To find the strain along [1-100] under uniaxial stress at which TiPt2Se6 (P-3m1) has a density of 8.181 g/cm³ within 0.005 g/cm³, runs at several settings are calculated with PBE+D3(BJ) in VASP. Calculations are available only at -1.2, 0, +1.2 and +2.4 %.

Starting at 0 %, the result is 8.211 g/cm³.
So far the value is too high. It is known that stretching a crystal usually lowers its density, and this points to +2.4 % as the next setting. The calculation there gives 8.150 g/cm³.
By a linear estimate from the last two runs, the target lies at about +1.2 %. The closest setting that can be used is +1.2 %, and it gives 8.179 g/cm³.
The target is reached within the tolerance, and the search finishes here.